In this exercise, the formation energy of 10 crystals of space group P-43m is calculated one at a time with PET-OMat-S in UPET 0.3.1 until one comes within 0.0400 eV/atom of −0.2131 eV/atom.

Known from earlier calculations, the mean nearest-neighbour distance of each candidate is given in the following table.

```
candidate	mean nearest-neighbour distance (Å)
CdNiAg3Se4	2.565
Na3LiBr4	2.691
TaCu3Se4	2.464
Zr3HfPt4Ge4	2.677
Al3BAs4	2.284
Mg3Cu3P4	2.422
Mn4Fe7RhSi4	2.411
Si4GeC3	2.005
Sc4Au4Ge3Sn	2.731
Mn8Co4Si3Ge	2.436
```

Earlier results for crystals of space group P-43m show that those with a larger mean nearest-neighbour distance mostly have a lower formation energy, and this guides the choice.

Starting with Mn8Co4Si3Ge, the result is −0.3529 eV/atom.

Since the result is too low, we pick a crystal with a smaller mean nearest-neighbour distance, namely Mn4Fe7RhSi4 (2.411 Å), and get −0.3693 eV/atom.

Moving to Mn4Fe7RhSi4 took the value away from the target. Since mean nearest-neighbour distance does not tell the whole story, the search continues. With the value below the target, Al3BAs4 is chosen for its smaller mean nearest-neighbour distance of 2.284 Å. It yields −0.2412 eV/atom.

This crystal matches the target of −0.2131 eV/atom within the tolerance, so it is the one we were looking for.